### Finding the biaxial strain in the (0001) plane that gives SiC (P3m1) a desired band gap

To find out which biaxial strain in the (0001) plane gives SiC (P3m1) a band gap of 1.78 eV, within 0.01 eV, we carry out a series of PBE calculations in GPAW. Calculations are available only at the following settings: 0, +1, +2 and +3 %.

We begin at 0 % and obtain 1.81 eV. Starting at the limit of the range, the first run gave too high a value. The remaining settings all lie on one side of it. Of these, +2 % comes next. Its run gives 1.71 eV. From a linear estimate based on the last two runs, the target should be reached near +0.6 %. The closest setting we can use is +1 %, and it yields 1.78 eV. With that, the target is met within the tolerance, and the search ends.